### Finding the pressure that gives YMg3Si2 (P6/mmm) a set lattice parameter c

VASP calculations with PBE guide the search. The target is a lattice parameter c of 4.2855 Å for YMg3Si2 (P6/mmm), within 0.0009 Å. We vary the pressure. Only a fixed set of settings is available: 0, 0.5, 1 and 1.5 GPa.

Run one uses 1.5 GPa and yields 4.2732 Å. Our current result is too low. Because pressure usually shortens the lattice parameters, we choose 1 GPa next. That run gives 4.2793 Å. The linear estimate from the last two runs is about 0.49 GPa. The nearest setting we can use is 0.5 GPa. The result is 4.2851 Å. We are within the tolerance now, and the search stops after three runs.